We calculate the volume per atom of TaNb4N5 (Cm) with PBEsol in Quantum ESPRESSO at several values of the strain along [001] under uniaxial stress until it equals 10.522 Å³ within 0.009 Å³. The search is restricted to the settings -3, -2, -1 and 0 %.

The run at 0 % comes out at 10.638 Å³.

Stretching a crystal usually gives it more volume. With the value too high, the search moves to -2 %, which gives 10.520 Å³.

The result is close enough to 10.522 Å³, so the search is complete after two runs.

Between the runs, an interpolation puts exactly 10.522 Å³ at about -1.97 %.